### Crystals that contain vanadium and their formation energies: finding a match

The question is which of 13 crystals that contain vanadium has a formation energy of -0.803 eV/atom, within 0.050 eV/atom. We calculate the formation energy with RPA@r2SCAN in VASP 6.6.1, one candidate at a time. We took the structures as relaxed with r2SCAN and then ran the calculations on them.

Here's the mean atomic mass of each candidate, known before we start.

```
candidate	mean atomic mass (u)
V3Cr (Fm-3m)	51
V4C3O (R-3m)	32
ZrTaVN3 (P-6)	61
VCu3O4 (I-42m)	38
Nb2V2CN3 (P3m1)	43
Ca2VO4 (I4/mmm)	28
VRe (CsCl type)	119
TiVIrMo (F-43m)	97
V2In (I4/mmm)	72
VMo (Cmmm)	73
V3MoC2 (P-3m1)	45
TaV3C4 (Pm-3m)	48
HfVIr6 (Fm-3m)	173
```

The choice is guided by earlier results for crystals that contain vanadium, in which a higher mean atomic mass mostly came with a higher formation energy.

1. The first candidate is V4C3O, which gives -0.857 eV/atom.
2. Since that's too low, we look for a higher mean atomic mass. For VCu3O4 the mean atomic mass is 38 u, and the result is -1.283 eV/atom.
3. Against what the rule of thumb suggests, VCu3O4 takes us further from the target, which shows the mean atomic mass isn't the whole story. We're under the target, so the next candidate should have a higher mean atomic mass. V2In has 72 u, and it comes out at -0.018 eV/atom.
4. The linear estimate says a mean atomic mass of about 51 u. The best match left is V3Cr, with 51 u, and it comes out at -0.042 eV/atom.
5. The result is above the target, so we pick a crystal with a lower mean atomic mass, namely V3MoC2 at 45 u, and get -0.410 eV/atom.
6. Too high. We go to a lower mean atomic mass and take Nb2V2CN3, whose mean atomic mass is 43 u. That gives -0.821 eV/atom.

This is close enough to the target of -0.803 eV/atom, so the search can stop with this crystal.